Searching crystals that contain lead for a given elastic constant C12

Among 11 crystals that contain lead, one with an elastic constant C12 of 112.3 GPa is sought, within 3.0 GPa. The elastic constant C12 comes from PBEsol runs in VASP, one candidate after the other. Below is the mean nearest-neighbour distance for each candidate, as found in earlier calculations.

```
candidate,mean nearest-neighbour distance (Å)
Ac2ZnPb (Heusler),3.4519
PbTe (WC type),3.2491
In2Pb (antifluorite),3.1395
CsPbBrCl2 (P4/mmm),3.0657
PbTiO3 (cubic perovskite),2.1231
CdCu2Pb (Heusler),2.8428
BaSn2PbO6 (P4/mmm),2.2163
MgPb2S3 (P-3m1),2.7949
MgPbO3 (R3c),2.0747
Mg4SiPbO8 (F-43m),1.8954
Ag2PbAsI (P3m1),2.7167
```

Among crystals that contain lead, a larger mean nearest-neighbour distance has mostly gone with a lower elastic constant C12 in earlier results. The choice follows this trend.

1. Starting with CdCu2Pb gives 80.5 GPa.
2. The result falls short of the target, so a crystal with a smaller mean nearest-neighbour distance follows. BaSn2PbO6, with 2.2163 Å, gives 94.8 GPa.
3. Since the value is too low, Mg4SiPbO8 is tried next for its smaller mean nearest-neighbour distance of 1.8954 Å. It gives 114.1 GPa.

This crystal meets the target of 112.3 GPa, and the search ends after three runs.